Adjusting biaxial strain in the (110) plane to set the volume per atom of Ti2Ta2NbCo5 (P4/mmm)

Objective: find the biaxial strain in the (110) plane at which the volume per atom of Ti2Ta2NbCo5 (P4/mmm) reaches 12.99 Å³ within 0.03 Å³. Each run is a PET-OMAD-S calculation in UPET. Runs are available only at the following settings: -3, -1.5, 0, +1.5 and +3 %.

At +1.5 %, the calculated value is 13.33 Å³. As stretching a crystal usually gives it more volume, a value that is too high indicates on which side to continue. The next run uses -1.5 % and yields 13.07 Å³. A straight line through the last two runs reaches the target at about -2.4 %. The nearest available setting is -3 %, which gives 12.94 Å³. The search ends without a setting that satisfies the tolerance. Adjacent settings -3 % and -1.5 % bracket the target of 12.99 Å³, but both miss it by more than the tolerance. -3 % comes closest, with 12.94 Å³. By linear interpolation, the target would be reached at about -2.4 %.